Question: at which number of layers does the minimum direct gap of Ga2SeS (P6_3mc) reach 1.756 eV, within 0.060 eV? We answer this with PBE+D3(BJ) calculations in GPAW. Runs can be done at 1, 2, 3 and 4 layers and nowhere else. Any answer has to come from one of these settings.

The search begins at 3 layers, with a result of 1.404 eV.

The value is below the target. To find the direction, a second run is made at 4 layers. The result is 1.140 eV.

The last step went the wrong way. The next run is on the other side, at 1 layer. It gives 2.338 eV.

The target lies between the results at 1 layer and 3 layers. So the next run is at 2 layers, between them. It gives 1.746 eV.

The result falls within the tolerance. The search is done, with four runs in total.